At which biaxial strain in the (001) plane does the band gap of WMo2TeO12 (I4mm) reach 0.9 eV, within 0.1 eV? This was determined with PBE calculations in VASP 6.6.1. Runs are restricted to 0, +1, +2 and +3 %.

A value of 1.1 eV is obtained in the first run, at 0 %. The first run was made at one end of the available range, and its result was too high. Only settings on one side of it therefore remain, and the next run uses +1 %, which gives 0.9 eV. The result meets the target of 0.9 eV within the tolerance, which ends the search.